For Ag4Bi (Ccce), the pressure that brings the lattice parameter a to 5.7009 Å within 0.0020 Å was sought through calculations with PET-MAD-S 1.6 in UPET. Only the values 0, 0.5, 1 and 1.5 GPa can be sampled in the calculations.

Initially, a value of 5.6940 Å was obtained at 0.5 GPa. The result up to this point was too low. This, together with the fact that pressure usually shortens the lattice parameters, led to 0 GPa being calculated next, and 5.7059 Å was obtained. The search ended without a suitable setting. The target of 5.7009 Å lies between the results for the neighbouring settings 0 GPa and 0.5 GPa, but neither is within the tolerance. The closer of the two is 0 GPa, with 5.7059 Å, and a straight line between the two results reaches the target at about 0.21 GPa.